**Share of In replaced by Ga and the density of In4AsP3 (Amm2)**

Using SIESTA with vdW-DF-cx, runs for In4AsP3 (Amm2) at different values of share of In replaced by Ga are made until the density comes within 0.03 g/cm³ of 4.73 g/cm³. Runs can be done at 0, 25, 50, 75 and 100 % only.

The search starts at 0 %, which gives 4.84 g/cm³. With the starting run at the edge of the range and its value too high, all remaining candidates lie on one side. Result for 50 %: 4.62 g/cm³. From the last two runs, a linear estimate gives roughly 25 %. The closest setting that can be run is 25 %, and it yields 4.74 g/cm³. That is within tolerance, so the search stops here.

The table below collects every run so far, in order of execution.

| share replaced (%) | density (g/cm³) |
|---|---|
| 0 | 4.84 |
| 50 | 4.62 |
| 25 | 4.74 |